At which strain along [1-100] under uniaxial stress does the minimum direct gap of ZnSnO3 (R3c) come to 1.87 eV, within 0.01 eV? I tried to answer this with r2SCAN calculations in the unnamed plane-wave code. Only the following settings could be computed: 0, +1.5, +3 and +4.5 %.

I started at 0 % and got 2.00 eV.

At the edge of the available range, the first setting gives a value above the target. The search is thus restricted to one side. Setting +3 % is tried next and yields 1.87 eV. This falls within the tolerance, and I stopped there.